Screening of crystals of space group Immm that contain oxygen by maximum instantaneous d-shell moment

The search covers 13 crystals of space group Immm that contain oxygen and seeks a maximum instantaneous d-shell moment of 1.509 μB, within 0.100 μB. The maximum instantaneous d-shell moment of each candidate is calculated separately with PBEsol+DMFT in w2dynamics. Before these calculations, all structures were relaxed with r2SCAN. DMFT describes the paramagnet at 600 K. Earlier calculations give the maximum lasting d-shell moment of each candidate, listed in the following table.

| candidate | max. lasting moment of a d shell (μB) |
|---|---|
| Ca2CuO3 | 0.8 |
| Sr2CuSO2 | 0.0 |
| Sr2PdO3 | 0.0 |
| Mg2NbO3 | 1.1 |
| Ir3RuO8 | 0.3 |
| Sr2CuO3 | 0.1 |
| Mo3PbO8 | 0.8 |
| Ba2CuO3 | 0.0 |
| BaSrNi6O8 | 1.8 |
| Sr3Mn2O5 | 4.6 |
| Sr2FeO3 | 3.8 |
| Ti3VO8 | 1.0 |
| Mg2VO3 | 2.9 |

The choice of candidates is guided by earlier results for crystals of space group Immm that contain oxygen, in which a larger maximum lasting d-shell moment mostly coincides with a larger maximum instantaneous d-shell moment.

The calculation for BaSrNi6O8, taken first, yields 1.878 μB. This result is too high, so the next candidate has a smaller maximum lasting d-shell moment: Mg2NbO3, with 1.1 μB. It gives 1.805 μB. Because the result is too high, Ca2CuO3 is calculated next. Its maximum lasting d-shell moment of 0.8 μB is smaller, and it yields 0.906 μB. A straight line through the previous two results reaches the target at a maximum lasting d-shell moment of about 1.0 μB. Calculating Ti3VO8, the closest remaining candidate at 1.0 μB, gives 1.542 μB. With this result the search for a crystal matching 1.509 μB is complete.